**Determination of the biaxial strain in the (0001) plane that yields a prescribed mean nearest-neighbour distance in MnCr3Si4 (R3)**

The aim is a mean nearest-neighbour distance of 2.253 Å for MnCr3Si4 (R3), with a tolerance of 0.001 Å. The required biaxial strain in the (0001) plane is located by a series of LDA calculations in GPAW 26.7.0. The settings considered here are restricted to -1.6, -0.8, 0, +0.8 and +1.6 %.

A first calculation at +0.8 % gives 2.272 Å. It is known that stretching a crystal usually moves its atoms apart. With the current value too high, the calculation was therefore repeated at -0.8 %, which yielded 2.259 Å. A straight line through the last two runs reaches the target at about -1.54 %. The nearest available setting, -1.6 %, gives 2.253 Å. The result is therefore sufficiently close to the target of 2.253 Å, and no further runs were needed.